# Finding a chosen shear modulus among crystals that contain aluminium

Here the question is which of 13 crystals that contain aluminium gives a shear modulus of 130.6 GPa. A deviation of 4.0 GPa is allowed. The shear modulus is calculated candidate by candidate, using PET-OMat-S in UPET 0.3.1. For each candidate, the formation energy has already been calculated. The values are collected below.

```
candidate	structure	formation energy (eV/atom)
Al2Pt	I4/mcm	-0.7149
Al2NiCu2Ag3	Amm2	-0.0804
Al2Ni5Cu	I4/mmm	-0.4172
Al4CoNi2Cu	Pmmm	-0.5288
Al3SbPN	P3m1	-0.3051
Mn4Al5Co	P4/mmm	-0.3571
AlGa2PN2	P3m1	-0.3982
Al3Sb2As	P-4m2	-0.2326
Al6Co2CuIr3	P-3m1	-0.7145
YAlAs2	P4/mmm	-0.7092
Sc4AlGaN6	C2/m	-1.4635
LaAlGa	P-6m2	-0.6035
Sc3AlN4	R-3m	-1.7431
```

For crystals that contain aluminium, earlier results link two properties. When the formation energy is higher, the shear modulus is mostly lower. The search follows this trend. First comes Al2NiCu2Ag3. Its result is 27.8 GPa. The value is too low. The next crystal, Sc4AlGaN6, has a lower formation energy: -1.4635 eV/atom. It gives 128.7 GPa. This is the crystal we were looking for.